Screening crystals of three elements for a particular density

One at a time, 13 crystals of three elements are examined with SevenNet-l3i5 in SevenNet to find a crystal whose density comes to 10.015 g/cm³, within 0.200 g/cm³. As a guide, the following table gives the mean atomic mass of each crystal, already known.

| candidate | mean atomic mass (u) |
|---|---|
| Ca3WO6 (R-3) | 40.01 |
| Ta2Nb4C3 (P-3m1) | 85.51 |
| Al3NiCu (P-3m1) | 40.64 |
| TaVSe5 (I4mm) | 89.54 |
| MnFeNi (I4mm) | 56.49 |
| MgCd3O4 (Cm) | 53.19 |
| HfNbO4 (R-3m) | 55.90 |
| CoNiSi2 (Pmm2) | 43.45 |
| SiCO4 (P-3m1) | 17.35 |
| MgHfO3 (Cm) | 50.16 |
| Co3RhRu4 (Pmm2) | 85.50 |
| TiCr2Ge6 (C222) | 65.29 |
| MnSnO3 (R3c) | 44.33 |

Among crystals of three elements, previous calculations indicate that a higher mean atomic mass usually goes with a higher density. This trend informs which candidate to examine next. The first calculation, for CoNiSi2, yields 6.358 g/cm³. The last result lies below the target, which points to a crystal with a higher mean atomic mass. TiCr2Ge6, at 65.29 u, produces 7.315 g/cm³. Since the value is too low, the next candidate should have a higher mean atomic mass. Ta2Nb4C3, with 85.51 u, gives 9.956 g/cm³. The result identifies this crystal as the one sought, which concludes the search.